Which of 12 crystals that contain selenium has a minimum direct gap of 1.33 eV, within 0.08 eV? Candidates are calculated one at a time with PBE in FLEUR. All calculations use structures relaxed earlier with PBEsol.

Each candidate is listed with its known mean atomic mass:

| candidate | mean atomic mass (u) |
|---|---|
| SrZrSeO2 (P4/mmm) | 57.96 |
| Zn3CdSe4 (P-43m) | 78.05 |
| Sr3GeSe4 (Pm-3m) | 81.42 |
| ZnBeSe2 (R3m) | 58.08 |
| ScZn2Se3F (P-6m2) | 61.66 |
| Mg3ZnSe4 (R-3m) | 56.77 |
| Pb5TeSe2S2 (R-3m) | 138.57 |
| PbSe (rock salt) | 143.09 |
| NaSbTeSe (P3m1) | 87.83 |
| Zn2HgSeS2 (P3m1) | 79.07 |
| Ga4SeS3 (Pm) | 56.76 |
| Mg2HgTe2Se (I-4m2) | 97.23 |

Earlier results for crystals that contain selenium indicate that those with a higher mean atomic mass mostly have a smaller minimum direct gap, and the search uses this. Sr3GeSe4 comes first and gives 1.03 eV. To raise the result, ScZn2Se3F is tried, with a lower mean atomic mass of 61.66 u. It gives 1.28 eV. The search stops here, since this crystal matches 1.33 eV.